## Locating the biaxial strain in the (001) plane at which Ge3Sn (P2_1/m) attains a given mean nearest-neighbour distance

The aim of this series is to determine at which biaxial strain in the (001) plane the mean nearest-neighbour distance of Ge3Sn (P2_1/m) reaches 2.518 Å, within 0.001 Å. Calculations with GFN1-xTB in tblite are used to answer this. The available settings are limited to -0.8, 0, +0.8 and +1.6 %, and calculations at intermediate values are not possible.

The initial run was made at 0 % and produced 2.526 Å. The value obtained so far is too high. Since stretching a crystal usually moves its atoms apart, the next run was made at -0.8 %, which gives 2.518 Å. This value agrees with the target of 2.518 Å within the tolerance, and the search ends here.